### Finding a wanted Young's modulus within crystals that contain nickel

The aim was to find which of 12 crystals that contain nickel had a Young's modulus of 153 GPa, within 2 GPa. The Young's modulus was calculated for one candidate at a time with EAM in LAMMPS 22 Jul 2025.

Values of volume per atom for all candidates were available from earlier calculations and are tabulated below.

| candidate | volume per atom (Å³) |
|---|---|
| NiPd (P-3m1) | 13.2 |
| NiPd (P3m1) | 13.2 |
| Co10NiAg (P3m1) | 11.7 |
| Ni3Au5 (P4mm) | 14.8 |
| CoNiPt (P4/nmm) | 12.0 |
| Co2NiCu (P4/mmm) | 11.2 |
| NiPd2Pt2 (Cm) | 14.0 |
| CoNiPd2 (P3m1) | 13.2 |
| FeCo3Ni3Pd2 (P31m) | 12.1 |
| CoNiCu (Imm2) | 11.3 |
| Fe2Co5Ni3 (P3m1) | 11.1 |
| Fe3Co2Ni6Pd (Pm) | 11.5 |

The choice of candidates followed a trend seen in earlier results for crystals that contain nickel: where the volume per atom was larger, the Young's modulus was mostly lower.

1. For Ni3Au5, the first candidate, the result was 87 GPa.
2. Too low. A smaller volume per atom was sought, and CoNiPt, at 12.0 Å³, gave 154 GPa.

It matched 153 GPa within the tolerance, which identified it as the crystal looked for. The search took two runs.